### Finding a crystal with a given maximum zone-centre phonon frequency without LO shift among crystals that contain lithium

The target is a maximum zone-centre phonon frequency without LO shift of 256.9 cm⁻¹, with a tolerance of 20.0 cm⁻¹, and the candidates are 9 crystals that contain lithium. Their maximum zone-centre phonon frequency without LO shift is calculated one by one with PBE in VASP 6.6.1.

The following table collects the volume per atom of every candidate, taken from earlier calculations.

| candidate | volume per atom (Å³) |
|---|---|
| Li2ClF (P4/mmm) | 13.20 |
| LiSi2 (CdI2 type) | 18.49 |
| Na3Li2Cl5 (C2/m) | 20.68 |
| LiNi3C (Pm-3m) | 10.61 |
| LiTaO3 (R-3c) | 10.90 |
| LiBiO3 (R-3) | 13.05 |
| LiAgF2 (Pmn2_1) | 13.53 |
| LiPt2 (cubic Laves) | 17.11 |
| NaLi3H4 (Pmmm) | 9.63 |

Earlier results suggest a useful rule for crystals that contain lithium: where the volume per atom is larger, the maximum zone-centre phonon frequency without LO shift is mostly lower. The search followed this rule in choosing candidates.

The first calculation is made for LiAgF2 and gives 494.3 cm⁻¹. The value exceeds the target, and the search therefore moves to a larger volume per atom. For LiSi2, with a volume per atom of 18.49 Å³, the result is 478.2 cm⁻¹. This is too high, so a crystal with a larger volume per atom is tried next: Na3Li2Cl5, whose volume per atom is 20.68 Å³. It gives 268.4 cm⁻¹. The result agrees with the target of 256.9 cm⁻¹ within the tolerance, and the search among the crystals ends here.